**Reaching a wanted density in Sc3AlGa2N6 (Cm): a scan of the biaxial strain in the (100) plane**

Using PBE in Quantum ESPRESSO 7.5, we search for the biaxial strain in the (100) plane that gives Sc3AlGa2N6 (Cm) a density of 4.22 g/cm³, within 0.01 g/cm³. At settings other than -0.8, 0, +0.8 and +1.6 %, no runs could be done.

Starting at 0 % gives a value of 4.18 g/cm³.

Up to this point the value was too low. It is known that stretching a crystal usually lowers its density, so the search moved to −0.8 % and obtained 4.22 g/cm³.

This is within the tolerance, so the search ended after two runs.